This part of the data set asks at which biaxial strain in the (010) plane the mean nearest-neighbour distance of PdPt3Si3Ge (Pm) reaches 2.437 Å, within 0.001 Å. The answer comes from calculations with AM05 in VASP. Calculations exist at -0.5, 0, +0.5 and +1 %. Settings in between were not run.

The first run, at -0.5 %, gives 2.427 Å.

So far the value is too low. It is known that stretching a crystal usually moves its atoms apart. This points to +0.5 % as the next setting, and the run there gives 2.434 Å.

A straight line through the last two runs reaches the target at about +0.93 %. The nearest available setting is +1 %, which gives 2.437 Å.

The result is within the tolerance, so the search stops here.